Which shear strain between [001] and [100] gives NiRu (P4/mmm) a mean nearest-neighbour distance of 2.5550 Å? A result within 0.0020 Å counts as a hit. Runs are made with WC in GPAW. Only a fixed set of settings is available. These are 0, +1.5, +3 and +4.5 %.

At +4.5 %, the first run gives 2.5290 Å. The first run sits at one end of the available settings. Its value is too low. Settings on one side remain to be tried. Next comes +1.5 %, with a result of 2.5562 Å. The target of 2.5550 Å is met at +1.5 %, with 2.5562 Å. In total we made two runs. By interpolation between the runs, the value 2.5550 Å lies at about +1.63 %.